This section determines the biaxial strain in the (001) plane for which SnS (rock salt) has a volume per atom of 24.0 Å³, with a tolerance of 0.1 Å³. The calculations were done with GPAW 26.7.0 at the PBEsol level. Runs are limited to -1, 0, +1 and +2 %.

Run 1 at 0 % gives 23.5 Å³. Stretching a crystal usually gives it more volume, and the value so far is too low. The next run accordingly uses +1 % and yields 24.0 Å³. This meets the target of 24.0 Å³ within the tolerance, and the search stops here.